Among 9 crystals of the Cu3Au type, one with a Fermi velocity of 6.10 ×10⁵ m/s (tolerance 0.20 ×10⁵ m/s) is sought. Candidates are calculated one after the other with LDA+SOC in Elk. Structural relaxation had been done separately, with PBEsol, prior to the calculations reported here. Known values of the mean atomic mass for the candidates are collected in this table.

```
candidate  mean atomic mass (u)
ZrIr3                    166.97
Ni3Sn                     73.70
Ni3Si                     51.04
YTl3                     175.51
NbZn3                     72.26
LaPd3                    114.54
TiZn3                     61.00
Ni3Ge                     62.18
NbIr3                    167.39
```

Among crystals of the Cu3Au type, a higher mean atomic mass has mostly gone together with a higher Fermi velocity in earlier results. The search uses this as a guide.

We start with Ni3Si, which gives 1.48 ×10⁵ m/s. The result lies below the target. We therefore move to a higher mean atomic mass and calculate ZrIr3 (166.97 u), which yields 4.99 ×10⁵ m/s. To bring the value up, we go to a higher mean atomic mass. The candidate YTl3, at 175.51 u, gives 6.06 ×10⁵ m/s. The search is complete after three runs, with this crystal as the result.